## Search over share of Al replaced by Si for the lattice parameter b of Al2Ru (Fddd)

Al2Ru (Fddd): the share of Al replaced by Si that gives a lattice parameter b of 8.002 Å within 0.001 Å is sought. Each run uses PET-MAD-S 1.6 in UPET. The grid of settings is fixed at 0, 3.12, 6.25 and 25 %, so every run has to use one of these.

The starting run, at 25 %, yields 7.982 Å. Run one sat at the edge of the available settings and came out too low. With one side left to search, 6.25 % is next. Result: 7.992 Å.

The last step helped but fell short. Going on to 3.12 % gives 7.997 Å. Still short of the target. Further on, at 0 %: 8.001 Å. Close enough to the target of 8.002 Å. Search finished.